The question is which of 13 films with (001) faces that contain silver has a work function of 3.7 eV, within 0.1 eV. The work function is calculated with PBE in Quantum ESPRESSO 7.5, one candidate at a time.

Earlier calculations have already provided the mean nearest-neighbour distance of every candidate, summarised in the table that follows.

```
candidate,crystal structure,film,mean nearest-neighbour distance (Å)
LiAg(001),I4_1/amd,7.5 Å,2.782
Sc3Ag2Au4(001),–,"13 Å, Ag at the surface",2.893
Al2CuAg2(001),–,"9 Å, Ag at the surface",2.650
Al2CuAgPt(001),–,"9 Å, Pt at the surface",2.507
Zr2Ag(001),I4/mmm,6.1 Å,2.981
Cu2Ag3(001),–,"10 Å, Cu at the surface",2.723
Al3Ag(001),C2/m,5.0 Å,2.654
Al2NiCuAg(001),–,"9 Å, Ni at the surface",2.422
Ca2Ag7(001),Cmcm,21.4 Å,2.909
AgAu4(001),Immm,7.4 Å,2.841
Fe2Ag3(001),–,"10 Å, Fe at the surface",2.780
Ti2Ag(001),I4/mmm,12.1 Å,2.858
Ag(001),fcc,8.3 Å,2.904
```

Earlier results for films with (001) faces that contain silver show that those with a larger mean nearest-neighbour distance mostly have a smaller work function, and this guides the choice of candidates. The first candidate is Fe2Ag3(001), with a calculated work function of 4.1 eV. To bring the result down, a crystal with a larger mean nearest-neighbour distance is needed, and Ca2Ag7(001), with a mean nearest-neighbour distance of 2.909 Å, gives 3.9 eV. Since the result lies above the target, the next candidate should have a larger mean nearest-neighbour distance. The crystal Zr2Ag(001), with 2.981 Å, gives 3.7 eV. The value is close enough to the target of 3.7 eV, so the search ends with this crystal.